## Search across crystals of space group Cm for a given formation energy

The aim is to find, among 14 crystals of space group Cm, one with a formation energy of -0.6535 eV/atom within 0.1000 eV/atom. Candidates are calculated one by one using LDA in Quantum ESPRESSO. The table below gives the known mean atomic mass of every candidate.

```
candidate    mean atomic mass (u)
Pt3Se4S2                    107.2
AlGa3P4                      45.0
AlGa2In3P6                   58.1
Mg4Te3Se                     69.9
Zr3HfC2N2                    63.0
ScGaN2                       35.7
Zn4Se3S                      66.3
Sc2TiSiO7                    25.3
AlGa3Sb4                     90.4
ScAlN2                       25.0
TaNb3C2N2                    64.0
ScInN2                       46.9
Mg2Ti3SnO10                  29.4
Mg2ZnHg3Te6                 123.4
```

The choice of candidate is guided by earlier results for crystals of space group Cm: in these, the mean atomic mass and formation energy mostly rise together, so a higher mean atomic mass points to a higher formation energy.

We begin with Sc2TiSiO7, which gives -3.5957 eV/atom. Too low. The next choice is Pt3Se4S2, whose mean atomic mass of 107.2 u is higher, and it yields -0.4557 eV/atom. From the last two results, a linear estimate places the target at about 102.0 u in mean atomic mass. Among those left, AlGa3Sb4 is nearest, with 90.4 u, and returns -0.1208 eV/atom. Unexpectedly, AlGa3Sb4 moves the result away from the target, indicating that more than the mean atomic mass is at work. Further candidates are therefore calculated. As the value exceeds the target, a crystal with a lower mean atomic mass is chosen next. This is Zn4Se3S, at 66.3 u, and the result is -0.7062 eV/atom. With this result inside the tolerance, the crystal sought has been found.